We search among 13 crystals that contain silicon for one with a Young's modulus of 212 GPa. A difference of 8 GPa is allowed. Each candidate is calculated in turn with MACE-MPA-0 in MACE. The table shows the volume per atom for each candidate. These values come from earlier calculations.

```
candidate,structure,volume per atom (Å³)
HfTi2IrSi4,Pm,14.959
AlNi12SiGe2,I4/mmm,11.222
W3Si4Ge2,C2/m,14.079
Si8GePb3,Cm,25.046
ZnSiBi2O6,R3,11.987
Ni3RuSi3Ge,R3,12.104
ZnSiSbAs,I2_12_12_1,25.189
Ru2SiC,P2_1,12.340
Rb8SiGeO8,P1,21.535
NiPdPt2Si2,P-4m2,14.918
Si2Ge,I-4m2,21.270
Co3RuSi8,C2/m,13.483
In4SiPb,R3m,28.292
```

For crystals that contain silicon, earlier results link volume per atom and Young's modulus. Where the volume per atom is larger, the Young's modulus is mostly lower. This helps us pick candidates.

The search begins with HfTi2IrSi4, which gives 145 GPa. The value is below the target. Next comes AlNi12SiGe2, whose volume per atom is smaller at 11.222 Å³. The result is 210 GPa. The result is close enough to 212 GPa, and the search stops here.